The search concerns Li3Bi (Fm-3m): which share of Li replaced by In gives a lattice parameter a of 6.723 Å, within 0.009 Å? It is carried out with PBEsol in GPAW. Runs can be performed at the following settings only: 0, 2.08, 4.17 and 8.33 %.

The first run is made at 4.17 %. Result: 6.772 Å. Too high. Since one run does not show which way to go, 2.08 % is tried next and gives 6.724 Å. This result lies within the tolerance, so no further runs are needed. Total: two runs.